The aim is to find the biaxial strain in the (001) plane at which TaCrP8 (C2) has a mean nearest-neighbour distance of 2.233 Å, within 0.003 Å. Each run is a PET-OMat-S calculation in UPET. The available settings are -2, -1, 0, +1 and +2 %, and runs at any other setting are not possible.

Starting at 0 % gives 2.246 Å.

The current value is too high. Since stretching a crystal usually moves its atoms apart, the next run uses -1 %, which gives 2.232 Å.

This is within the tolerance, and the search ends after two runs.

For exactly 2.233 Å, interpolation between the runs gives about -0.93 %.